Screening crystals that contain germanium for a target mean nearest-neighbour distance

Here we look for a crystal among 10 crystals that contain germanium with a mean nearest-neighbour distance of 2.3268 Å, within 0.0400 Å, calculating the mean nearest-neighbour distance with PBE in GPAW candidate by candidate.

Below is the mean atomic mass of each candidate, known beforehand.

| candidate | mean atomic mass (u) |
|---|---|
| Ta3SiGe4 (P-43m) | 107.68 |
| SiGeSn2 (Pm) | 84.53 |
| Mg4SiGe3N8 (P1) | 28.45 |
| CdGeAs2 (I-42d) | 83.72 |
| Sr2ZrGeO6 (C2/m) | 43.51 |
| CdGe2SnO7 (C2) | 44.40 |
| Rh3Ge (Cu3Au type) | 95.34 |
| Ge2TeSe (R-3m) | 87.96 |
| Zr4CdGeC2 (P-6m2) | 71.74 |
| ZrHfGe2O8 (I-4m2) | 45.25 |

Among crystals that contain germanium, a higher mean atomic mass has mostly gone with a larger mean nearest-neighbour distance in earlier results. That is a useful guide for picking the next candidate.

The search starts with ZrHfGe2O8, which gives 1.8371 Å. That is below the target. Next comes CdGeAs2, with a higher mean atomic mass of 83.72 u, and it gives 2.5317 Å. A straight line through the last two results puts the target at a mean atomic mass of about 72.37 u. Of the candidates left, Zr4CdGeC2 comes nearest, at 71.74 u, and gives 2.4864 Å. Here the search comes to an end. Going by the rule that guided it and the results in hand, the crystal being sought would have a mean atomic mass between 45.25 u and 71.74 u. None of the candidates still untried falls there. For reference, the closest result was 2.4864 Å, obtained for Zr4CdGeC2.